Of 11 crystals that contain erbium, I want the one whose density of states near the Fermi level is 1.484 states/eV per atom, within 0.060 states/eV per atom. Calculations with PBEsol in VASP are done for one candidate at a time.

Earlier calculations provide the volume per atom for all candidates, listed here.

```
candidate     structure  volume per atom (Å³)
ErTaC2             R-3m                  12.4
ErAl2Ge2          P-3m1                  20.3
ErTiC4             Pmmm                   9.2
ErNbO2             R-3m                  11.8
ErRh3C            Pm-3m                  13.9
ErTl3        Cu3Au type                  25.9
ErYCdHg           F-43m                  24.9
ErNi4Au           F-43m                  13.4
ErNi2Si2         I4/mmm                  14.5
ErZnPb     half-Heusler                  24.5
ErHgSn     half-Heusler                  26.7
```

For crystals that contain erbium, earlier results suggest that a larger volume per atom mostly goes with a higher density of states near the Fermi level, and the choice of candidates follows this.

1. First candidate: ErAl2Ge2, with a density of states near the Fermi level of 2.318 states/eV per atom.
2. The result is above the target. I turn to a crystal with a smaller volume per atom, ErTaC2 (12.4 Å³), which gives 1.504 states/eV per atom.

That matches the target of 1.484 states/eV per atom, and the search stops after two runs.